**Finding a crystal with a wanted substitution energy among point defects in crystals that contain ruthenium**

Which of the 13 point defects in crystals that contain ruthenium reaches a substitution energy of 2.43 eV, within 0.09 eV? We answer this by calculating candidates one at a time with PBEsol in GPAW 26.7.0. Earlier calculations already give the distance to the site's neighbours for every candidate. These values are collected here.

```
candidate,crystal structure,defect,mean distance to neighbours (Å)
Ti2Al2RhRu3,P4/mmm,"Pd-doped, cell of 32 atoms",2.8452
Ru4Si3Ge,R3,"In-doped, cell of 32 atoms",2.7820
LaCeRu4,F-43m,"Y-doped, cell of 24 atoms",3.1446
TiVRuC,P-3m1,"Se-doped, cell of 32 atoms",2.3003
RuTe2,Pa-3,"Bi-doped, cell of 24 atoms",2.9684
NbAlRu2,Heusler,"Zn-doped, cell of 32 atoms",2.6711
NiRuSi2,P4/mmm,"Pd-doped, cell of 32 atoms",2.7041
PtRu2,R32,"Au-doped, cell of 24 atoms",2.7532
Co2NiRuSi8,P4/mmm,"Ga-doped, cell of 24 atoms",2.5384
Ru,fcc,"Au-doped, cell of 27 atoms",2.7290
RuGe,P2_13,"As-doped, cell of 32 atoms",2.7937
RuSi,CsCl type,"As-doped, cell of 32 atoms",2.5541
Ru4AsP,P4mm,"Sn-doped, cell of 24 atoms",2.6877
```

We let earlier results guide the search. For point defects in crystals that contain ruthenium, those with a larger distance to the site's neighbours have mostly shown a lower substitution energy.

For the first candidate, Se-doped TiVRuC, the result is 2.89 eV. Too high. We therefore moved to a larger distance to the site's neighbours and took Ga-doped Co2NiRuSi8, with 2.5384 Å. It yields 2.41 eV. With this value inside the tolerance, the search is complete and this crystal is the answer.